Question for this entry: at which pressure does the mean nearest-neighbour distance of Si2GeSnO8 (Immm) come to 1.798 Å (within 0.001 Å)? I answer it with PET-OMAD-S runs in UPET. The settings open to me are 0, 3, 6, 9 and 12 GPa, and nothing else.

I started at 0 GPa and got 1.825 Å. The current value is too high, and pressure usually brings the atoms closer together. That points me to 3 GPa, which came out at 1.818 Å. Drawing a straight line through the last two points puts the target near 11.6 GPa. At 12 GPa, the nearest available, the result is 1.798 Å. That matches 1.798 Å within tolerance. Done.